Target: an electron affinity of 4.308 eV, within 0.050 eV, among 9 sheets that contain selenium. Candidates are calculated one at a time with LDA in SIESTA 5.4.2. Previously calculated band gaps of the candidates are as follows.

```
candidate          form  band gap (eV)
ZrPtSnSe6  single layer           0.64
Mo2SeS3        2 layers           1.25
In3Se2S    single layer           1.83
Sn4Se5S3   single layer           0.75
GeSnSe4    single layer           0.21
Ga6Se5S    single layer           2.27
ZrHfSe4        2 layers           0.25
Y2Se3          2 layers           1.75
GaSe           3 layers           1.28
```

Among sheets that contain selenium, a larger band gap mostly goes with a smaller electron affinity, according to earlier results. The search uses this.

The first candidate is ZrPtSnSe6, with an electron affinity of 5.176 eV. Above target. Y2Se3, whose band gap is larger at 1.75 eV, gives 4.970 eV. A candidate with a larger band gap should bring the value down. The next one is Ga6Se5S, whose band gap is 2.27 eV, and it gives 3.699 eV. From a straight line through the last two points, the target corresponds to a band gap of about 2.02 eV. In3Se2S, at 1.83 eV, comes nearest among those left and yields 4.400 eV. No remaining candidate has a band gap between 1.83 eV and 2.27 eV, the range implied by the results so far and by the search rule. The search therefore ends without a match. Closest value: 4.400 eV, for In3Se2S.